## Following the change in volume per atom of GaSb (zinc blende) as the pressure changes, up to the target value

We want the pressure at which GaSb (zinc blende) has a change in volume per atom of -3.11 %, give or take 0.20 %. To find it we run LDA calculations with GPAW. Keep in mind, though, that runs are possible at 1, 2, 3 and 4 GPa and nowhere in between.

Our opening run at 1 GPa yields -1.63 %. The first run lay at the limit of the available settings, and its value is too high. Of the settings left, 2 GPa is taken next. The result is -3.16 %. That is close enough, and with two runs made the search is finished. Exactly -3.11 % would come at about 1.97 GPa, interpolating between the runs.